A series of PBEsol calculations with the unnamed code was used to identify the biaxial strain in the (010) plane at which the mean nearest-neighbour distance of RhRu11 (Amm2) comes to 2.646 Å, within 0.003 Å. Calculations are available only at the following settings: -2.4, -1.2, 0, +1.2 and +2.4 %.

An initial calculation at 0 % yields 2.623 Å. Because stretching a crystal usually moves its atoms apart, a value that is too low indicates on which side the target lies. The next run was therefore made at +2.4 % and yielded 2.652 Å.

The runs at 0 % and +2.4 % enclose the target, and the next run, at +1.2 %, gives 2.644 Å. With the target of 2.646 Å reproduced within the tolerance, the search is complete.